**Al3NiRu (I4mm): finding the biaxial strain in the (110) plane that gives the wanted volume per atom**

We calculate the volume per atom of Al3NiRu (I4mm) with SevenNet-l3i5 in SevenNet at several values of the biaxial strain in the (110) plane, and stop when it reaches 13.53 Å³ within 0.03 Å³. At present the workflow accepts just the settings -2, -1, 0, +1 and +2 %.

We begin with a run at -1 %, which gives 13.23 Å³.

The last run leaves the value too low. It is known that stretching a crystal usually gives it more volume. Accordingly, the next run takes +1 %, giving 13.52 Å³. The value is close enough to 13.53 Å³, so no further runs follow.